Calculations with LDA, run in GPAW, were set up to find the strain along [1-100] under uniaxial stress at which the transverse strain of MoC (WC type) reached -0.197 %, give or take 0.040 %. Only a fixed set of settings was available for the simulations: -2, -1, +1 and +2 %.

The first run, at -2 %, gave 0.426 %. With the current value too high, the search drew on a basic fact: a crystal that is stretched in one direction usually shrinks across it. Following it, the next run was made at -1 % and gave 0.203 %. A linear estimate from the last two runs put the target near +0.8 %, so the run was made at +1 %, the closest setting available. It gave -0.196 %. The value was within the tolerance of the target, which ended the search after three runs.